Finding the biaxial strain in the (0001) plane that gives TaMoSeS3 (P3m1) a chosen volume per atom

The question is which biaxial strain in the (0001) plane brings the volume per atom of TaMoSeS3 (P3m1) to 19.065 Å³, within 0.020 Å³. Calculations with rev-vdW-DF2 in Quantum ESPRESSO 7.5 answer it. The set of possible settings is limited to -0.5, 0, +0.5 and +1 %.

The search starts at 0 %. The result is 19.256 Å³.

So far the result is too high. Since stretching a crystal usually gives it more volume, the next setting is -0.5 %. It gave 19.077 Å³.

This is within the tolerance. The search ends.